Among 12 films that contain sulfur, a crystal with an electron affinity of 3.164 eV ± 0.100 eV is sought. Candidates are calculated one after another using GPAW 26.7.0 at the HSE06@PBE level. These calculations start from structures relaxed with a different method, PBEsol. Values of band gap from earlier calculations are given for all candidates in the following table.

| candidate | crystal structure | film | band gap (eV) |
|---|---|---|---|
| ZnBeTeS(010) | Cm | 9.7 Å | 2.846 |
| SnS(110) | Pnma | 9.4 Å | 1.116 |
| Na2PS3(110) | C2/m | 11.1 Å | 3.981 |
| TaAgS3(001) | Pnma | 18.4 Å | 1.421 |
| Zn2CdSeS2(100) | Imm2 | 3.9 Å | 3.340 |
| ZnPbS2(010) | Cm | 3.7 Å | 3.511 |
| Zr3Si3S4O8(001) | – | 8 Å, S at the surface | 2.419 |
| Li2S(111) | antifluorite | 6.6 Å | 4.348 |
| Zn2SeS(11-20) | R3m | 7.8 Å | 3.275 |
| Hg5Te2S3(110) | – | 10 Å, Te at the surface | 0.856 |
| Rb2S3(100) | Cmc2_1 | 11.0 Å | 2.492 |
| LaYS3(11-20) | P3m1 | 9.0 Å | 3.353 |

Earlier results for films that contain sulfur show that those with a larger band gap mostly have a smaller electron affinity. This is used to guide the choice of candidates. Starting with Li2S(111), a value of 1.033 eV was obtained. To bring the value up, the next pick had a smaller band gap. It was Zr3Si3S4O8(001), whose band gap was 2.419 eV, and the result was 4.058 eV. Joining the last two results by a straight line, the target corresponds to a band gap of approximately 2.989 eV. The calculation for ZnBeTeS(010), the nearest remaining candidate at 2.846 eV, gave 3.307 eV. A straight line through the last two results put the target at a band gap of about 2.927 eV. Of the remaining candidates, Zn2SeS(11-20) came nearest (3.275 eV) and gave 3.315 eV. This step, with Zn2SeS(11-20), went the wrong way despite the rule of thumb, and the band gap alone clearly does not settle the matter. The search is continued. To bring the value down, the search moved to a larger band gap: LaYS3(11-20), with 3.353 eV, gave 2.094 eV. As the last result is too low, Zn2CdSeS2(100), with a smaller band gap (3.340 eV), was calculated next and gave 3.163 eV. The result lies within the tolerance, and the crystal is taken as the one that was looked for.